**Selecting among crystals of space group R-3m that contain nitrogen by minimum direct gap**

Among 8 crystals of space group R-3m that contain nitrogen, we look for one with a minimum direct gap of 4.70 eV, to within 0.10 eV. Candidates are calculated one after another with optB88-vdW in Quantum ESPRESSO. The structures used here come from an earlier relaxation with r2SCAN.

The table below lists the mean atomic mass of every candidate, known beforehand.

<table>
<tr><th>candidate</th><th>mean atomic mass (u)</th></tr>
<tr><td>CaCN2</td><td>20.0</td></tr>
<tr><td>Y6ScInN8</td><td>50.3</td></tr>
<tr><td>SrCN2</td><td>31.9</td></tr>
<tr><td>CdCN2</td><td>38.1</td></tr>
<tr><td>MgGeN2</td><td>31.2</td></tr>
<tr><td>SnCN2</td><td>39.7</td></tr>
<tr><td>Y6ScAlN8</td><td>44.8</td></tr>
<tr><td>MgCN2</td><td>16.1</td></tr>
</table>

Guide for the search: in earlier results for crystals of space group R-3m that contain nitrogen, a higher mean atomic mass mostly came with a smaller minimum direct gap. The calculation for CaCN2, the first candidate, gives 4.33 eV. Below the target: the next choice is MgCN2, with a lower mean atomic mass of 16.1 u, giving 4.67 eV. This crystal is the one sought, and the search ends.